Finding a suitable minimum direct gap among crystals that contain silicon

This page records a search among 14 crystals that contain silicon for a minimum direct gap of 2.929 eV (tolerance 0.100 eV). Each candidate was calculated individually with r2SCAN as implemented in the unnamed code. Earlier calculations provide the mean nearest-neighbour distance for every candidate, as given in the following table.

| candidate | mean nearest-neighbour distance (Å) |
|---|---|
| Si3SnO8 (P2/m) | 1.8060 |
| Tl2SiF6 (Fm-3m) | 1.9910 |
| Ba2TiSiO6 (Fm-3m) | 2.0545 |
| HfSiGe2O8 (C2/m) | 1.8433 |
| Si3Sn (P-4m2) | 2.4398 |
| Si5Ge3 (Cm) | 2.3758 |
| SiGe (P6_3mc) | 2.3971 |
| ZrHfSi2O8 (C2/m) | 1.7778 |
| Rb2Ag2SiGeO6 (C2) | 1.9403 |
| SiSnC2 (P3m1) | 1.9537 |
| ZnCuAgSiS4 (I-4) | 2.2402 |
| SiGe (Imm2) | 2.3895 |
| SiGe6O8 (F-43m) | 1.8198 |
| MnSiN2 (Pna2_1) | 1.8276 |

Earlier results for crystals that contain silicon show that those with a larger mean nearest-neighbour distance mostly have a smaller minimum direct gap. This tendency guides the choice of the next candidate.

The value obtained for SiSnC2, the starting candidate, is 2.622 eV. The value lies below the target. Rb2Ag2SiGeO6, whose mean nearest-neighbour distance is smaller at 1.9403 Å, is therefore calculated next and gives 2.001 eV. With Rb2Ag2SiGeO6, the result departed from the target despite the rule of thumb. Other factors besides the mean nearest-neighbour distance evidently play a part, and the search goes on. As the result falls short of the target, the search moves to a smaller mean nearest-neighbour distance. The next candidate, ZrHfSi2O8 (1.7778 Å), yields 3.236 eV. Linear estimate from the last two points: target at a mean nearest-neighbour distance of about 1.8182 Å. Closest remaining candidate: SiGe6O8, at 1.8198 Å. Result: 2.974 eV. This is the crystal that was looked for, and the search concludes after four runs.